**Finding a crystal with a chosen density among crystals that contain indium**

The task is to find, among 15 crystals that contain indium, one with a density of 9.2 g/cm³ (within 0.2 g/cm³). Candidates are calculated one by one using PET-OMat-S in UPET 0.3.1.

The mean atomic mass of every candidate is already known and listed below.

| candidate | mean atomic mass (u) |
|---|---|
| AlIn5N6 (P31m) | 57 |
| In2Ni2Ag (P3m1) | 91 |
| Al2InAsN2 (I-4m2) | 45 |
| AlIn (Fd-3m) | 71 |
| Al3InP4 (P-4m2) | 40 |
| AlGa4InAs5P (Cm) | 69 |
| Y2In (P6_3/mmc) | 98 |
| In3Cu4Au (P-6m2) | 99 |
| InFe3C (Pm-3m) | 59 |
| ZrInCuBi (P4/nmm) | 120 |
| InB3N4 (Pm) | 25 |
| In4NiCu (P4/mmm) | 97 |
| In2NiAu4Sn (Pmm2) | 149 |
| In4Sb3P (P-43m) | 107 |
| In2Ag (antifluorite) | 113 |

Earlier results for crystals that contain indium show that those with a higher mean atomic mass mostly have a higher density. We use this to choose the next candidate.

The first candidate is Al2InAsN2. Its density comes out at 4.7 g/cm³. That is too low, so next is a crystal with a higher mean atomic mass. This is In4Sb3P, at 107 u, and it gives 5.3 g/cm³. The value falls short, so we pick In2NiAu4Sn, with a higher mean atomic mass of 149 u. Its result is 12.2 g/cm³. The linear estimate is a mean atomic mass of about 131 u. ZrInCuBi, whose mean atomic mass is 120 u, comes nearest and gives 9.3 g/cm³. That matches 9.2 g/cm³ within the tolerance, so this is our crystal.